Calculations with r2SCAN in the unnamed code were run on 14 crystals that contain tin, one at a time, to find one whose maximum zone-centre phonon frequency without LO shift reached 546.14 cm⁻¹ within 20.00 cm⁻¹. The volume per atom of each candidate was already known from earlier calculations:

```json
[
  {"candidate": "GeSnC6 (P-42m)", "volume per atom (Å³)": 9.5},
  {"candidate": "Si3Ge4Sn (I-42m)", "volume per atom (Å³)": 22.9},
  {"candidate": "Zr2SnC (P6_3/mmc)", "volume per atom (Å³)": 18.1},
  {"candidate": "In3Sn (C2/m)", "volume per atom (Å³)": 26.7},
  {"candidate": "SiSn (P6_3mc)", "volume per atom (Å³)": 27.2},
  {"candidate": "Si4Sn (C2/m)", "volume per atom (Å³)": 22.7},
  {"candidate": "Si3Sn (P2_1/m)", "volume per atom (Å³)": 23.2},
  {"candidate": "HfSnS4 (Imma)", "volume per atom (Å³)": 23.6},
  {"candidate": "SrCaTiSnO6 (Pmm2)", "volume per atom (Å³)": 12.6},
  {"candidate": "SnPb3O4 (I4mm)", "volume per atom (Å³)": 20.3},
  {"candidate": "Ge2SnN4 (R3m)", "volume per atom (Å³)": 11.0},
  {"candidate": "SnS (Pnma)", "volume per atom (Å³)": 25.6},
  {"candidate": "VSnO4 (Pmn2_1)", "volume per atom (Å³)": 12.1},
  {"candidate": "CaCdSn2P4 (I-4)", "volume per atom (Å³)": 27.3}
]
```

Earlier results for crystals that contain tin showed that those with a larger volume per atom mostly had a lower maximum zone-centre phonon frequency without LO shift. This guided the choice of candidates. Run 1 was on SrCaTiSnO6. The maximum zone-centre phonon frequency without LO shift came to 824.05 cm⁻¹. Too high, so a crystal with a larger volume per atom was taken next: Zr2SnC (volume per atom 18.1 Å³). It gave 550.53 cm⁻¹. Its result lay within the tolerance, so this was the crystal looked for. The search ended after two runs.